We look for the biaxial strain in the (10-10) plane that gives CdHgS2 (R3m) a mean nearest-neighbour distance of 2.5316 Å, within 0.0009 Å, using PBEsol calculations in the unnamed code. Keep in mind that calculations are possible at -0.75, 0, +0.75 and +1.5 % only.

We start at -0.75 % and obtain 2.5229 Å. So far the result is too low, and it is known that stretching a crystal usually moves its atoms apart. The search therefore continues with +0.75 % and obtains 2.5338 Å.

Since the results at -0.75 % and +0.75 % lie on either side of the target, 0 % is tried next and gives 2.5291 Å. In the end, neither 0 % nor +0.75 % gives a result within the tolerance, although 2.5316 Å lies between their results and the two settings are neighbours. The closer one is +0.75 %, at 2.5338 Å. A straight line through both results hits the target near +0.40 %.